A target density among crystals of two elements

Which of 10 crystals of two elements has a density of 8.726 g/cm³, within 0.400 g/cm³? The density is calculated for one candidate at a time with HSE06 in the unnamed code.

We already know the mean atomic mass of each candidate. These values are listed here.

| candidate | structure | mean atomic mass (u) |
|---|---|---|
| PtRh | P4/mmm | 149.00 |
| TiSi | Pnma | 37.98 |
| Ga2O3 | C2/m | 37.49 |
| TiB | Cmcm | 29.34 |
| Cr2N | P-31m | 39.33 |
| Rh7Sn | Fm-3m | 104.89 |
| TaC | rock salt | 96.48 |
| InCu5 | R32 | 72.09 |
| NbAl | P4/mmm | 59.94 |
| Cu3Sn | Pmmn | 77.34 |

Among crystals of two elements, a higher mean atomic mass mostly goes with a higher density, as earlier results show. We use this to choose among the candidates.

Starting with TiSi, we obtain 4.332 g/cm³. Too low. Following the rule of thumb, we pick Cu3Sn, with a higher mean atomic mass of 77.34 u. The result is 8.908 g/cm³. This matches the target of 8.726 g/cm³ within the tolerance, so this crystal is the one we are looking for.